Calculations with r2SCAN in VASP are used to find out which pressure brings the volume per atom of Hf3TiB4 (Cmmm) to 12.66 Å³, to within 0.04 Å³. Only a fixed set of settings is available for the runs, namely 0, 3, 6, 9 and 12 GPa.

Starting at 0 GPa, the calculated value is 13.45 Å³. Because pressure lowers the volume per atom, and the value at this point is too high, it makes sense to move to 6 GPa. This run gave 13.03 Å³.

A linear estimate from the last two runs gives about 11.3 GPa. The next run is therefore made at 12 GPa, the nearest available setting, and gives 12.66 Å³. The result is within the tolerance, so the search is complete after three runs.